The question here is at which biaxial strain in the (0001) plane the density of HfTaC2 (R-3m) reaches 13.736 g/cm³, within 0.010 g/cm³, and calculations with PBE in VASP are used to answer it. At our disposal are runs at the settings -1.5, -1, -0.5 and 0 % and at no others, and it is within this set that the answer has to be found.

We begin at −1 %, where the calculation gives 13.638 g/cm³.

It is known that stretching a crystal usually lowers its density. With the current value too low, this fixes the side on which the search must continue, and the run with −1.5 % returned 13.734 g/cm³.

The result falls within the tolerance of the target, and the search is complete after two runs.